This section looks for the biaxial strain in the (001) plane that brings the density of KF (rock salt) to 2.608 g/cm³ within 0.007 g/cm³. Each run is a PBEsol+D3(BJ) calculation in SIESTA 5.4.2. The settings we are able to run are -1, 0, +1 and +2 %, and no others.

Our starting point is 0 %, with a result of 2.696 g/cm³. The result so far is too high. Since stretching a crystal usually lowers its density, the next run uses +1 %, which gives 2.652 g/cm³. A linear estimate from the last two runs points to about +2.0 %. We take +2 %, the closest available setting, and get 2.608 g/cm³. This value is close enough to the target, and we stop after three runs.